Which of 10 crystals that contain ruthenium has a density of states near the Fermi level of 0.51 states/eV per atom, within 0.03 states/eV per atom? I calculate the density of states near the Fermi level one candidate at a time with PBE in FLEUR MaX-R8.1.

Below, I list the known mean atomic mass of every candidate.

```
candidate,mean atomic mass (u)
PtRu2 (Immm),132.4
CoRuSi2 (P4/mmm),54.0
AlNiIrRu (R3m),94.7
LaRuSi3 (I4mm),64.8
TaCoRu2 (P4/mmm),110.5
NbRuN2 (P4/mmm),55.5
MnNi3Pt3Ru (P4mm),114.7
NbAlRu2 (Heusler),80.5
TiAlAgRu (F-43m),70.9
Ni3RuSn4 (R3),94.0
```

Earlier results for crystals that contain ruthenium show that those with a higher mean atomic mass mostly have a higher density of states near the Fermi level. I use this to guide the choice.

1. First, NbAlRu2: 0.07 states/eV per atom.
2. That is too low, so I turn to a crystal with a higher mean atomic mass: TaCoRu2, at 110.5 u. It gives 1.16 states/eV per atom.
3. Fitting a straight line to the last two results gives a mean atomic mass of about 92.6 u. The nearest candidate left is Ni3RuSn4, at 94.0 u, which gives 0.50 states/eV per atom.

This crystal meets the target, which ends the search after three runs.